### Finding a crystal with a wanted bulk modulus among crystals of space group R3m that contain nitrogen

Goal of this workflow: among 9 crystals of space group R3m that contain nitrogen, find one whose bulk modulus is within 8.00 GPa of 268.64 GPa. The candidates are calculated one at a time in SevenNet at the SevenNet-l3i5 level.

The table below lists the volume per atom of each candidate, taken from earlier calculations.

| candidate | volume per atom (Å³) |
|---|---|
| Ti2NbCr2N5 | 9.5 |
| ScAl2Ga2N5 | 11.9 |
| In4AsP2N | 24.2 |
| AlInSbN | 22.3 |
| Ti2GaN | 13.1 |
| Zr2Hf3C4N | 12.7 |
| Zr2VMo2N5 | 10.9 |
| Zr2Hf2CN2 | 14.1 |
| Y2Sc2AlN5 | 12.2 |

Among crystals of space group R3m that contain nitrogen, a larger volume per atom has mostly gone with a lower bulk modulus in earlier results, and the search uses this to choose candidates.

We start with In4AsP2N, which gives 60.73 GPa.

The result is below the target. Next is ScAl2Ga2N5, whose volume per atom is smaller at 11.9 Å³, and it comes out at 172.75 GPa.

Below target. Going to a smaller volume per atom, we calculate Ti2NbCr2N5 (9.5 Å³) and get 272.18 GPa.

The result lies within the tolerance, which makes this crystal the answer.